We look for the pressure that brings the band gap of LaBr3 (P6_3/m) to 3.19 eV, to within 0.01 eV, with AM05 calculations run in SIESTA 5.4.2. The calculations use structures relaxed previously with r2SCAN. Only 0, 1, 2 and 3 GPa are available as settings for the runs.

The first run, at 0 GPa, gives 3.08 eV.

An extreme setting was tried first. Its result falls short of the target, which leaves settings on one side only. Next: 2 GPa, with 3.19 eV.

The result is close enough to 3.19 eV, and the search ends here.